Steering ZrHfSi2O8 (I-4m2) towards a target strain normal to the plane through the biaxial strain in the (110) plane

We set out to find which biaxial strain in the (110) plane gives ZrHfSi2O8 (I-4m2) a strain normal to the plane of 1.15 %, within 0.10 %, by calculating with PET-OMat-S in UPET. Any answer has to come from a short list, since runs are available at -1, -0.5, +0.5 and +1 % and nowhere in between.

Starting at +1 %, we obtain -1.16 %. At this point the value is too low. It is well established that a crystal that is stretched in a plane usually gets thinner across it, so +0.5 % is the sensible next step. It gives -0.58 %. The linear estimate from the two latest runs is about -0.99 %. Running at -1 %, the nearest possible setting, gives 1.19 %. This falls within the tolerance of the target, and the search ends after three runs.